For Si9Ge2C (P3m1), find the biaxial strain in the (0001) plane that gives a density of 2.962 g/cm³, within 0.006 g/cm³. Method PBEsol, program VASP 6.6.1. The settings are limited to -0.8, 0, +0.8 and +1.6 %.

The first setting, -0.8 %, gives 3.044 g/cm³. Value too high. Because stretching a crystal usually lowers its density, the search moves to +0.8 %. Result: 2.965 g/cm³. This lies within tolerance. No further runs are needed.